This section determines the thickness of a film with (110) faces at which Ti4CN3 (P4/mmm) attains a work function of 3.200 eV, within 0.003 eV, using PBEsol calculations carried out in Quantum ESPRESSO. Calculations are available at 4.2, 6.3, 8.5 and 10.6 Å and at no other settings.

At 8.5 Å, the starting point, the result is 3.191 eV. This is too low. Since a single run does not show in which direction to move, a second run is made at 6.3 Å. It gives 3.167 eV. Going in the opposite direction, to 10.6 Å, gives 3.199 eV, since the previous step had led the wrong way. Here the result agrees with the target of 3.200 eV to within the tolerance, and the search closes after three runs.

The complete sequence of runs, as carried out, is summarised in the following table.

| thickness (Å) | work function (eV) |
|---|---|
| 8.5 | 3.191 |
| 6.3 | 3.167 |
| 10.6 | 3.199 |